The task is to find the biaxial strain in the (0001) plane that brings the Poisson's ratio of Zn2TeS (R3m) to 0.3034 within 0.0010. I use PBEsol in Quantum ESPRESSO 7.5 for each run. The settings available to me are 0, +0.75, +1.5 and +2.25 %, and nothing in between.

The first run, at +2.25 %, gives 0.2830. I began with the setting at the end of the range. The value there is too low, so the remaining candidates all lie on one side, and I continue with +0.75 %, which gives 0.2968. A linear estimate from the last two runs puts the target at about +0.03 %. I use the nearest setting, 0 %, and obtain 0.3038. The result lies within the tolerance, and I end the search.